# Searching films that contain bromine for a wanted band gap

Question for this entry: which of the 11 films that contain bromine reaches a band gap of 4.6 eV (within 0.1 eV)? Each candidate gets its own PBEsol calculation in GPAW. I collected the mean nearest-neighbour distance of the candidates from earlier calculations:

```
candidate        crystal structure                               film  mean nearest-neighbour distance (Å)
SiGe2Br(001)                     –  10 Å, H-capped, Br at the surface                                 2.34
Cs5Br2Cl3(110)                   –            14 Å, Br at the surface                                 3.52
AgBi2S3Br(010)              P2_1/m                              8.0 Å                                 2.56
NaBr(001)                rock salt                              8.9 Å                                 2.93
YTlBr4(010)                   Cmmm                             10.5 Å                                 2.85
GaAgAsBr(010)                   Cc                             12.5 Å                                 2.47
BaBr2(001)                    Pnma                              9.9 Å                                 3.18
Tl2BrCl(11-20)                R-3m                              9.1 Å                                 2.99
CuBr(110)              zinc blende                              3.9 Å                                 2.34
CsRbSiI5Br(010)               Imm2                             11.9 Å                                 2.86
PbBrF(100)                  P4/nmm                              6.2 Å                                 2.62
```

Among films that contain bromine, a larger mean nearest-neighbour distance has mostly gone with a larger band gap in earlier results, so I let that guide the choice. For PbBrF(100), the first candidate, the result is 2.5 eV. The result is below the target, so I picked BaBr2(001), with a larger mean nearest-neighbour distance of 3.18 Å. Result: 4.6 eV. Close enough to 4.6 eV. This is the one.